We search 14 crystals that contain silicon for a band gap of 4.54 eV, allowing 0.30 eV. The band gap of each candidate is computed separately with G0W0@PBE in VASP 6.6.1. The crystal structures had been relaxed with r2SCAN before these calculations. The following table gives the known mean atomic mass for all candidates.

```
candidate           mean atomic mass (u)
HfSi3O8 (P2/m)                     32.56
Si2Sn (Imm2)                       58.29
RuSi (zinc blende)                 64.58
SiGeO4 (P2_1)                      27.45
Rb2SiF6 (Fm-3m)                    34.78
Ca3SiS (P3m1)                      36.08
SiGeO4 (I-4)                       27.45
Tl2SiF6 (Fm-3m)                    61.20
YInSi2O7 (C2)                      33.81
Si2GeO6 (C2)                       24.98
Si3Sn (R3m)                        50.74
SiGe3O8 (C2/m)                     31.16
MgSiAs2O8 (Amm2)                   27.52
SiGe (I2_12_12_1)                  50.36
```

The choice is guided by earlier results for crystals that contain silicon: where the mean atomic mass is higher, the band gap is mostly smaller.

We begin with Ca3SiS, which gives 1.49 eV.

To raise the value, the next candidate has a lower mean atomic mass. This is Si2GeO6 at 24.98 u, giving 7.94 eV.

A straight line through the last two results puts the target at a mean atomic mass of about 30.83 u. Of the remaining candidates, SiGe3O8 comes nearest (31.16 u), and it gives 4.71 eV.

The result is close enough to 4.54 eV, and this crystal completes the search.